The question is which of 16 crystals of space group R-3m has a volume per atom of 15.8 Å³, within 0.8 Å³. The volume per atom was calculated for one candidate at a time, with r2SCAN in VASP. The mean atomic mass of each candidate is already known and is listed below.

```
candidate   mean atomic mass (u)
KNaF2                       25.0
NiPdSi4                     46.2
ZnSnN2                      53.0
MgCdO2                      42.2
MgS2                        29.5
TiCd                        80.1
NaHg                       111.8
Al2Cu5Pt                    70.8
NaSbTe2                    100.0
KTe2Se6                     85.3
Cu6Sb3As                    82.1
In2TeN                      92.8
LiBiO2                      62.0
Nb2V3Mo                     72.4
Rb2CdSe2O6                  48.8
Al2FeCo4W                   66.2
```

Among crystals of space group R-3m, a higher mean atomic mass has generally gone together with a larger volume per atom in earlier results. The selection here is guided accordingly.

Starting with Cu6Sb3As, the result is 19.9 Å³.

The value is too high. Moving to a lower mean atomic mass, the next candidate was Al2FeCo4W, with 66.2 u, and it gave 12.0 Å³.

Draw a straight line through the last two points. It reaches the target at a mean atomic mass of roughly 73.8 u. Nb2V3Mo, at 72.4 u, is the closest match left. It gives 15.6 Å³.

The result agrees with 15.8 Å³, which identifies this crystal as the one sought.